For 13 crystals of four elements, the formation energy is computed candidate by candidate with HSE06 in VASP 6.6.1 until one reaches -0.4693 eV/atom within 0.1000 eV/atom. The volume per atom of the candidates, known from previous calculations, is listed below.

```json
[
  {"candidate": "CdAg2GeTe4 (I-42m)", "volume per atom (Å³)": 32.393},
  {"candidate": "ScAlGa2O6 (R3)", "volume per atom (Å³)": 9.882},
  {"candidate": "SrGeTeO6 (P312)", "volume per atom (Å³)": 13.479},
  {"candidate": "AlCd2CuSe4 (I-4)", "volume per atom (Å³)": 25.219},
  {"candidate": "AlGaCu2Te4 (Pc)", "volume per atom (Å³)": 27.636},
  {"candidate": "ScAlIn2N4 (Cmmm)", "volume per atom (Å³)": 11.246},
  {"candidate": "GaInCdTe4 (I-4)", "volume per atom (Å³)": 34.271},
  {"candidate": "Ga4SeC2S (I-4)", "volume per atom (Å³)": 16.413},
  {"candidate": "Be4CdSe3S2 (I-4m2)", "volume per atom (Å³)": 17.826},
  {"candidate": "Y2CuAgO4 (P-6m2)", "volume per atom (Å³)": 15.908},
  {"candidate": "Sc3AlGa4As8 (Pm)", "volume per atom (Å³)": 25.121},
  {"candidate": "LaYGa2O6 (R32)", "volume per atom (Å³)": 11.391},
  {"candidate": "AlGaAg2Se4 (I-4)", "volume per atom (Å³)": 24.924}
]
```

The selection is guided by earlier results for crystals of four elements: in these, volume per atom and formation energy mostly increase together.

Starting with Be4CdSe3S2, the formation energy is -0.9150 eV/atom.

The last value lies below the target. Moving to a larger volume per atom, Sc3AlGa4As8 (25.121 Å³) is calculated, and -0.6537 eV/atom is obtained.

The last two points, taken as linear, give a volume per atom of about 30.269 Å³ for the target. The nearest remaining candidate, CdAg2GeTe4 with 32.393 Å³, gives -0.2670 eV/atom.

Linear estimate: volume per atom of about 28.589 Å³. Among the remaining candidates, AlGaCu2Te4 (27.636 Å³) is nearest and yields -0.4715 eV/atom.

As this result lies within tolerance of the target value, this crystal is the one sought.